Among 14 crystals of three elements, the target is a density of 4.0 g/cm³ to within 0.2 g/cm³. Calculations use MACE-MPA-0 in MACE and treat one candidate at a time. Known values of mean atomic mass for all candidates:

```
candidate         mean atomic mass (u)
TiGe2O6 (I4/mmm)                 32.12
GaIn2Sb3 (Imm2)                 110.77
Ti2CO6 (C222)                    22.64
ZrAgGe (I4/mmm)                  90.57
ScBN2 (C2/m)                     20.95
Ga5InN6 (P2/m)                   45.62
Al7InN8 (P4/mmm)                 25.98
Hf3GeO8 (Cmcm)                   61.34
Mg6ZnS7 (I-4m2)                  31.12
LiMnO2 (R3m)                     23.47
ScTi3O4 (Cmmm)                   31.57
Ta8BC3 (P422)                   124.54
Pb2B2O5 (P-1)                    57.34
CuInS2 (P1)                      60.62
```

Earlier results show a trend for crystals of three elements. Those whose mean atomic mass is higher mostly have a higher density, and this guides the selection. First, Al7InN8 is calculated. Its density is 4.7 g/cm³. Since the value is above the target, the next candidate has a lower mean atomic mass: ScBN2 at 20.95 u, giving 3.6 g/cm³. Since the value is below the target, the next candidate has a higher mean atomic mass: LiMnO2 at 23.47 u, giving 3.9 g/cm³. With this result the crystal in question is found, after three runs.